The question addressed was at what strain along [010] under uniaxial stress the volume per atom of Ti4CN3 (Cmmm) would be 9.59 Å³, with a tolerance of 0.01 Å³. It was answered by a series of r2SCAN calculations in VASP. Only the settings -1.6, -0.8, 0, +0.8 and +1.6 % were accessible to the calculations.

Starting at 0 %, the calculation gave a value of 9.68 Å³. The current value was too high, and because stretching a crystal usually gives it more volume, the search turned to the side this implied. At -0.8 % the result was 9.63 Å³. A linear estimate from the last two runs placed the target near -1.44 %. The run was made at the closest available setting, -1.6 %, and gave 9.59 Å³. As this was within the tolerance, the search stopped at that point.